### Dependence of the minimum direct gap of Sc2GaInO6 (P-3m1) on the biaxial strain in the (0001) plane

At what biaxial strain in the (0001) plane does the minimum direct gap of Sc2GaInO6 (P-3m1) come to 2.320 eV, within 0.030 eV? To find out, calculations were run with rev-vdW-DF2 in VASP. All structures had first been relaxed using PBEsol, and these calculations start from the relaxed geometries. Calculations are available only at the settings -1.6, -0.8, 0, +0.8 and +1.6 %.

The search begins at -1.6 %, where the result is 2.464 eV.

First run: extreme setting, value too high. Only the settings on one side remain, so 0 % comes next. Result: 2.211 eV.

The last two results, joined by a straight line, point to about -0.69 %. Since the nearest available setting is -0.8 %, the next run is made there. It gives 2.335 eV.

This meets the target of 2.320 eV within the tolerance, and the search concludes after three runs.